We want to find the share of Sn replaced by Ge that brings the band gap of Sn2Se3S (single layer) to 0.465 eV, with a tolerance of 0.040 eV, using PBEsol calculations in VASP 6.6.1. In this exercise the calculations can be carried out only at the settings 0, 25, 50 and 100 %, so the answer must be chosen from among these values.

Starting at 100 %, we find 0.000 eV. The first run sat at the very edge of the available settings, and its value came out too low. That leaves only one direction in which to move, so the next run uses 25 %. The result is 0.463 eV. The result lies within the tolerance, and the search for 0.465 eV is complete after two runs.